**Which pressure gives ZnTe (zinc blende) the lattice parameter a we want?**

I want the lattice parameter a of ZnTe (zinc blende) to come to 6.03 Å, within 0.01 Å, and I search for the pressure that achieves this with bond-order calculations in LAMMPS 22 Jul 2025. For this exercise, runs are possible at 0, 0.5, 1, 1.5 and 2 GPa only.

The first calculation is at 1.5 GPa. It gives 5.98 Å. With the value too low, I look at what we know: pressure usually shortens the lattice parameters. This points me to 1 GPa, and that run gives 6.00 Å. Still not far enough, although the direction is right. The run at 0.5 GPa gives 6.01 Å. The linear estimate from the last two runs is about −0.50 GPa. I use 0 GPa, the nearest available setting, which gives 6.03 Å. The result lies within the tolerance, so I am done after four runs.